Which of these 13 crystals that contain germanium has a minimum direct gap of 3.771 eV, to within 0.200 eV? To find out, we calculate the minimum direct gap for one candidate at a time, using LAK in VASP. These calculations did not relax the structures themselves. The structures had already been relaxed with PBE.

We already know the mean atomic mass of every candidate. It is shown in the table below.

```
candidate   structure  mean atomic mass (u)
Ge6Te3Se2S       C2/m                 84.05
SiGeO4         P2_1/c                 27.45
SiGeO4           R-3m                 27.45
SiGe3          P6_3mc                 61.49
SiGe           P6_3mc                 50.36
HfGeO4         I4_1/a                 52.52
HfGeO4          P-4m2                 52.52
Mg4GeSnO8        P3m1                 29.75
Ge2N2O         Cmc2_1                 37.85
Si5Ge2Sn          R3m                 50.55
TiGe2SnO6        Amm2                 40.78
Si9Ge           I-4m2                 32.54
Ge2TeS             Pm                 76.23
```

Earlier results for crystals that contain germanium show that those with a higher mean atomic mass mostly have a smaller minimum direct gap. We can use this to guide our choice among the candidates.

1. We begin the search with SiGe. The result is 0.922 eV.
2. Since the value is too low, a crystal with a lower mean atomic mass is chosen next. This is SiGeO4 (P2_1/c), with 27.45 u, and it gives 3.733 eV.

That is within the tolerance, which means we have found the crystal we wanted.